## Control of the mean nearest-neighbour distance of V2NiS4 (C2/m) by shear strain between [100] and [010]

At which shear strain between [100] and [010] does the mean nearest-neighbour distance of V2NiS4 (C2/m) reach 2.329 Å, within 0.001 Å? We answer this with optB88-vdW calculations in CP2K 2026.2. The accessible settings are restricted to 0, +1.12, +2.25 and +3.38 %.

A first calculation at +3.38 % yields 2.316 Å.

The opening run at an extreme setting came out too low, which leaves settings on one side only. At +1.12 %, the value is 2.328 Å.

This is within tolerance of the target, and no further runs are needed.